The following runs, performed with TPSS in VASP 6.6.1, seek the strain along [100] under uniaxial stress that brings the volume per atom of SrCaZn5Ni5 (Cmm2) to 15.419 Å³, with a tolerance of 0.020 Å³. Calculations are available only at the following settings: -3, -1.5, 0, +1.5 and +3 %.

The first run, at 0 %, gives 15.205 Å³. So far the result is too low. It is known that stretching a crystal usually gives it more volume. The search therefore moves to +3 %, which yields 15.430 Å³. The deviation from the target is within the tolerance, and the search stops here. By interpolation between the results, the setting for exactly 15.419 Å³ is estimated at about +2.85 %.